### Strain along [110] under uniaxial stress and the volume per atom of SrAg2S2 (I4_1/amd)

Target: a volume per atom of 24.677 Å³ for SrAg2S2 (I4_1/amd), within 0.020 Å³. Variable: strain along [110] under uniaxial stress. Method: PET-OMat-S in UPET. The set of possible settings is fixed. It consists of -2, -1, 0, +1 and +2 %.

The search begins at 0 %, with a result of 24.495 Å³. Because stretching a crystal usually gives it more volume and the current value is too low, the next setting to try is +2 %. This yields 24.689 Å³. That meets the tolerance, and the search stops after two runs.